We look for the biaxial strain in the (0001) plane that gives Sn3Se5S (P3m1) a strain normal to the plane of −1.21 %, within 0.20 %, using PBE+D3(BJ) calculations in VASP 6.6.1. Keep in mind that calculations are possible at -2, -1, +1 and +2 % only.

We start at +2 % and obtain −2.43 %. So far the result is too low, and it is known that a crystal that is stretched in a plane usually gets thinner across it. The search therefore continues with −1 % and obtains 1.07 %. Taking a straight line through the last two points, the target falls at about +1.0 %. Running at the nearest setting, +1 %, gives −1.13 %. The target of −1.21 % is now met within the tolerance, and the search is complete.